## Which of the crystals of three elements comes closest to the target Young's modulus

We have been working through 12 crystals of three elements to find one with a Young's modulus of 266.24 GPa, within 9.00 GPa, by calculating the Young's modulus of each candidate in turn with PBE in VASP. The table below lists the mean nearest-neighbour distance of the candidates, taken from calculations carried out earlier.

```
candidate,mean nearest-neighbour distance (Å)
AlGa2N3 (I-4m2),1.9375
LiBeP (P4/nmm),2.3441
LiPd2Sb (Heusler),2.7578
Ti3NbN4 (Pm-3m),2.1496
Mg3SO2 (P-3m1),2.2628
CdHg2S3 (P3m1),2.5857
Ge2N2O (Imm2),1.8074
CdPbF4 (P4/mmm),2.4435
Al2SbP (P3m1),2.4706
Cd3Se2S (I-4m2),2.6325
Zn4BeSe5 (I-4m2),2.4215
TiNbSi2 (P4/mmm),2.5581
```

Earlier results for crystals of three elements show that those with a larger mean nearest-neighbour distance mostly have a lower Young's modulus, and this was used to guide the choice of candidates.

1. We began with CdHg2S3 and obtained a Young's modulus of 43.33 GPa.
2. Since the value lay below the target, the next candidate was AlGa2N3, which has a smaller mean nearest-neighbour distance of 1.9375 Å, and its calculation returned 269.87 GPa.

This is the crystal that was sought, so the search ended here after two runs.